**A wanted maximum zone-centre phonon frequency without LO shift for MgGeN2 (P3m1): finding the right biaxial strain in the (0001) plane**

In this example, the biaxial strain in the (0001) plane is sought at which the maximum zone-centre phonon frequency without LO shift of MgGeN2 (P3m1) reaches 807.92 cm⁻¹, within 1.00 cm⁻¹. The question is answered by calculations with PBEsol in VASP. It should be kept in mind that runs are possible at -0.8, 0, +0.8 and +1.6 % and at no other settings.

To begin with, a calculation is made at 0 %. It gives 816.74 cm⁻¹.

Here the result lies too high. To find out which way to go, a second run is needed, and it is made at +1.6 %. A value of 800.62 cm⁻¹ is obtained.

The next setting is found with a straight line through the last two runs, which meets the target at about +0.88 %. At +0.8 %, the nearest setting available, a value of 808.39 cm⁻¹ is obtained.

The required accuracy has been reached, and the search is finished with three runs.